Fe2Ni5Pt (Pmmm): setting the volume per atom by changing the biaxial strain in the (100) plane

At which biaxial strain in the (100) plane does the volume per atom of Fe2Ni5Pt (Pmmm) reach 11.21 Å³, within 0.01 Å³? Calculations with EAM in LAMMPS answer this. Only the values -3.6, -2.4, -1.2 and 0 % can be sampled in the calculations.

A first run at 0 % yields 11.29 Å³. The last value was too high. It is known that stretching a crystal usually gives it more volume. This points to -2.4 % as the next setting. The run gave 11.11 Å³. The last two runs, joined by a straight line, point to about -1.1 %. At -1.2 %, the nearest available setting, the result is 11.21 Å³. The value is within the tolerance. No further runs are needed. The search took three runs.